**Crystals of 5 elements: screening by band gap**

Which of 10 crystals of 5 elements has a band gap of 1.0 eV, within 0.1 eV? The band gap is calculated with PBEsol in GPAW 26.7.0, one candidate at a time. Candidates listed with their known mean atomic mass:

\begin{tabular}{lrr}
\hline
candidate & structure & mean atomic mass (u) \\
\hline
Zn2Hg2P2BrCl & P3m1 & 89 \\
SrZrTiPbO6 & Pmm2 & 53 \\
Ca2MgAs2H4O10 & P-1 & 22 \\
ZrHfSiGeO8 & I-4m2 & 42 \\
MgCuAgSiSe4 & I-4 & 67 \\
ZrHfSnPbO6 & Imm2 & 69 \\
Mg3ZnSi2Sn2O12 & R3 & 31 \\
ZrZnCu2Se3S & P1 & 69 \\
K3Ba2NaSn2O8 & P1 & 49 \\
BaSr2TiCrO8 & R3m & 42 \\
\hline
\end{tabular}

Within crystals of 5 elements, earlier data link a higher mean atomic mass with a smaller band gap in most cases. This guides the choice, and the rule is not applied beyond crystals of 5 elements.

The first candidate is Ca2MgAs2H4O10, with a band gap of 4.0 eV.

The next candidate, MgCuAgSiSe4, has a higher mean atomic mass of 67 u and gives 0.6 eV.

The next candidate, SrZrTiPbO6, has a lower mean atomic mass of 53 u and gives 2.3 eV.

Search result: none. The expected mean atomic mass lies between 53 u and 67 u, according to the search rule and the values computed so far. None of the untried candidates has a mean atomic mass in this range. The closest value, 0.6 eV, belongs to MgCuAgSiSe4.